To find which of 10 crystals of space group R3 that contain oxygen has a mean nearest-neighbour distance of 1.97 Å within 0.01 Å, candidates are calculated singly with LDA in CP2K.

The table lists the known mean atomic mass of every candidate.

| candidate | mean atomic mass (u) |
|---|---|
| Cd2BiSbO6 | 65.16 |
| YGa2InO6 | 43.92 |
| TiZnCdSnO6 | 44.04 |
| Ag2BiPO6 | 55.17 |
| Ag2BiAsO6 | 59.56 |
| AlGa2InO6 | 37.72 |
| Sc2AlGaO6 | 28.26 |
| MgZnGeSnO6 | 37.70 |
| Ag2BiSbO6 | 64.25 |
| CdCo2SnO6 | 44.50 |

Earlier results for crystals of space group R3 that contain oxygen show that those with a higher mean atomic mass mostly have a larger mean nearest-neighbour distance. This trend guided the choice of candidates.

The first candidate is Cd2BiSbO6, with a mean nearest-neighbour distance of 2.09 Å.

This is too high, so a crystal with a lower mean atomic mass is next: CdCo2SnO6, at 44.50 u. It gives 1.92 Å.

Since the value is below the target, Ag2BiPO6 is chosen for its higher mean atomic mass of 55.17 u. Its result is 1.87 Å.

With Ag2BiPO6, the result moves the wrong way despite the rule of thumb, so the mean atomic mass does not explain everything. The search proceeds. With the value too low, the next candidate is Ag2BiSbO6, with a higher mean atomic mass (64.25 u). It yields 2.09 Å.

A straight line through the last two results puts the target at a mean atomic mass of about 59.30 u. Ag2BiAsO6 comes nearest among those left, at 59.56 u, and gives 1.97 Å.

This is the crystal sought. The search took five runs.